At which biaxial strain in the (11-20) plane does the Fermi velocity of Hf2CN (R-3m) reach 8.79 ×10⁵ m/s, within 0.02 ×10⁵ m/s? I ran PBE calculations in CP2K to find out. For this check, the available settings are 0, +1, +2 and +3 %, so the answer has to come from one of those.

At 0 % the result is 9.08 ×10⁵ m/s.

First run: an extreme setting, and the value is too high. There is nothing further out in that direction, so the search moves the other way. +1 % gives 8.94 ×10⁵ m/s.

A straight line through the last two runs reaches the target at about +2.1 %. The nearest available setting is +2 %, which gives 8.79 ×10⁵ m/s.

Close enough to the target of 8.79 ×10⁵ m/s. Done after three runs.

The table below lists every run so far, oldest first.

| strain (%) | mean Fermi velocity (×10⁵ m/s) |
|---|---|
| 0 | 9.08 |
| 1 | 8.94 |
| 2 | 8.79 |